This study searches among 12 crystals of space group P3m1 for one with a minimum direct gap of 2.137 eV, to within 0.100 eV, calculating candidates one by one with PBEsol in CP2K. Structural relaxation was carried out in advance with r2SCAN, and the values were calculated for those structures. The following table lists the candidates together with their known mean atomic mass.

| candidate | mean atomic mass (u) |
|---|---|
| ZrHfSiO6 | 43.8 |
| LaYO3 | 55.2 |
| Si3SnO8 | 27.6 |
| Al2GaAs2P | 50.8 |
| MgCdSe2 | 73.7 |
| HfSi3C4 | 38.8 |
| TiSiC2 | 25.0 |
| ScGaN2 | 35.7 |
| Al2SbAs | 62.7 |
| ZrSi3O8 | 25.3 |
| Ga5InN6 | 45.6 |
| Si7GeC8 | 22.8 |

Among crystals of space group P3m1, a higher mean atomic mass has mostly gone together with a smaller minimum direct gap in earlier results, and the search uses this as a guide. Starting with Al2SbAs, we obtain 0.238 eV. The result lies below the target, so the next choice is HfSi3C4, with a lower mean atomic mass of 38.8 u. This gives 1.299 eV. As the result falls short of the target, we turn to a crystal with a lower mean atomic mass, namely ZrSi3O8 (25.3 u), which yields 4.571 eV. Joining the last two results with a straight line points to a mean atomic mass of about 35.3 u. Among those still untried, ScGaN2 (35.7 u) is nearest, and its result is 2.137 eV. Its result matches the target of 2.137 eV within the tolerance, so the search stops after four runs with this crystal.